We want to find the shear strain between [100] and [001] at which ZrSiO4 (P4/nbm) has a mean nearest-neighbour distance of 1.744 Å, give or take 0.001 Å. To find it, we run rigid-ion Morse in LAMMPS 22 Jul 2025. We can only run the calculation at a fixed set of settings, namely 0, +1.5, +3 and +4.5 %.

We start at 0 % and get 1.752 Å.

So the opening run was at the edge of the range, and it gave too high a value. There is no room to go further out, which means every remaining candidate is on one side. We take +3 % next and get 1.746 Å.

A straight line through the last two results hits the target at roughly +4.0 %. The nearest setting to that is +4.5 %, which gives 1.744 Å.

That meets the target of 1.744 Å within the tolerance. The search took three runs in total.